Tuning the density of Mn2PBr (R3m) by pressure

Calculations with rev-vdW-DF2 in VASP 6.6.1 were used to locate the pressure at which the density of Mn2PBr (R3m) came to 5.13 g/cm³, within 0.03 g/cm³. Only the settings 0, 1.5, 3 and 6 GPa were available for the calculations.

A first calculation was performed at 0 GPa and yielded 4.73 g/cm³. It is known that pressure raises the density. As the current value was too low, 3 GPa was tried next and yielded 5.11 g/cm³. With this value within the tolerance, the search ended.